For CaIn2Si2 (P4mm), the strain along [001] under uniaxial stress is varied until the mean nearest-neighbour distance comes within 0.001 Å of 2.811 Å, with each setting calculated in UPET at the PET-OMat-S level. Runs are possible at the following settings only: 0, +0.5, +1 and +1.5 %.

The first run is made at +1.5 % and gives 2.818 Å. The value obtained so far is too high. Since stretching a crystal usually moves its atoms apart, the next run is made with +0.5 %, which gives 2.812 Å. This is within the tolerance around the target of 2.811 Å, and the search is ended after two runs.